Which of 8 crystals with the cubic perovskite structure has a shear modulus of 94 GPa, within 3 GPa? To find out, we calculate the shear modulus for one candidate after another with revPBE in SIESTA 5.4.2. We start from the mean nearest-neighbour distance of each candidate, which earlier calculations provide, as shown in the following table.

```
candidate,mean nearest-neighbour distance (Å)
BaZrO3,2.302
SnSiO3,2.024
ScInO3,2.213
ScGaO3,2.220
CaSiO3,1.970
SiPbO3,2.046
GeSiO3,1.968
BaTaO3,2.242
```

Since earlier results for crystals with the cubic perovskite structure show that those with a larger mean nearest-neighbour distance mostly have a lower shear modulus, we let the mean nearest-neighbour distance guide which candidate comes next.

For GeSiO3, the first candidate, the calculation yields 120 GPa. That is too high, so a crystal with a larger mean nearest-neighbour distance is next: SiPbO3, whose mean nearest-neighbour distance is 2.046 Å. It gives 111 GPa. Fitting a straight line through the two most recent results gives a mean nearest-neighbour distance of about 2.193 Å, and the nearest remaining candidate, ScInO3 at 2.213 Å, yields 41 GPa. The search ends here without a match. Going by the results so far and the rule that guided the search, the crystal we are after should have a mean nearest-neighbour distance between 2.046 Å and 2.213 Å, but none of the candidates we have not yet tried falls in that range. The closest result came from SiPbO3, at 111 GPa.